Target: a volume per atom of 9.51 Å³ ± 0.02 Å³ for AlCuO2 (R-3m). The setting varied is pressure, and each run is a PET-OMAD-S calculation in UPET. The available settings are limited to 0, 2, 4, 6 and 8 GPa.

Run 1 is at 0 GPa and gives 9.92 Å³. The current value is too high, and pressure lowers the volume per atom. The search therefore continued with 2 GPa, which produced 9.81 Å³. Drawing a straight line through the last two results puts the target near 7.5 GPa. At 8 GPa, the nearest setting available, the value is 9.51 Å³. As this is close enough to the target of 9.51 Å³, no further runs were needed.